Using PBEsol in VASP, the band gap was computed candidate by candidate to find, among 13 crystals that contain gallium, one at 0.771 eV within 0.070 eV. For all candidates, the mean atomic mass was available beforehand and is listed below.

| candidate | mean atomic mass (u) |
|---|---|
| LiGa3Tl3Bi (P4mm) | 130 |
| Al3Ga2BSb6 (Cm) | 80 |
| V2GaBiO8 (P-1) | 42 |
| Ga4InSb3P2 (Imm2) | 82 |
| Al2Ga2Sb3As (Fmm2) | 79 |
| Ga2In4Sb3As3 (Amm2) | 99 |
| Ga6InSb5N2 (R3m) | 84 |
| Ga3InN4 (C2/m) | 48 |
| Y2GaInN4 (Pm) | 52 |
| AlGa5AsP5 (Cm) | 50 |
| VGaPt2 (Heusler) | 128 |
| GaBSeO2 (Ima2) | 38 |
| GaN (wurtzite) | 42 |

The selection relied on a trend observed earlier for crystals that contain gallium: where the mean atomic mass was higher, the band gap was mostly smaller. The search started with Ga4InSb3P2 and obtained 0.000 eV. The value lay below the target, and the search moved to a lower mean atomic mass. The candidate V2GaBiO8, with a mean atomic mass of 42 u, gave 1.701 eV. Since the value exceeded the target, the next candidate was chosen with a higher mean atomic mass. The calculation for Al3Ga2BSb6 (80 u) yielded 0.645 eV. A linear estimate from the last two results indicated a mean atomic mass of about 75 u. The nearest remaining candidate, Al2Ga2Sb3As (79 u), yielded 0.285 eV. Against the expected tendency, Al2Ga2Sb3As gave a value further from the target. The mean atomic mass was therefore not the only factor, and the search went on. Since the value fell short of the target, the next candidate was chosen with a lower mean atomic mass. The calculation for Y2GaInN4 (52 u) yielded 0.615 eV. As the result was too low, Ga3InN4 followed, with a lower mean atomic mass of 48 u. It gave 0.769 eV. This value fell within the tolerance, so the crystal was accepted and the search was concluded.